Among 14 crystals of space group P6/mmm, a density of 8.5 g/cm³ (tolerance 0.4 g/cm³) is sought. Each candidate is calculated in turn with PBE using VASP 6.6.1. The following table gives the known mean atomic mass of every candidate.

```
candidate  mean atomic mass (u)
BaNa3                      51.6
AlCo                       43.0
GaH3                       18.2
Ta4O                      148.0
Cr3B4                      28.5
CrCuTe3                    99.7
Ge5F                       63.7
NiMoSi3                    47.8
YF5                        30.6
Cd2Ir                     139.0
Hf2W                      180.3
K3Zn2Bi                    76.2
Hf2TiB2                    85.3
MgSi4N                     25.1
```

Among crystals of space group P6/mmm, a higher mean atomic mass mostly goes with a higher density, according to earlier results. The search uses this.

1. Starting with AlCo gives a density of 4.9 g/cm³.
2. The value is below the target, so Hf2TiB2 comes next. Its mean atomic mass, 85.3 u, is higher, and its result is 8.7 g/cm³.

This is the crystal sought, and the search ends.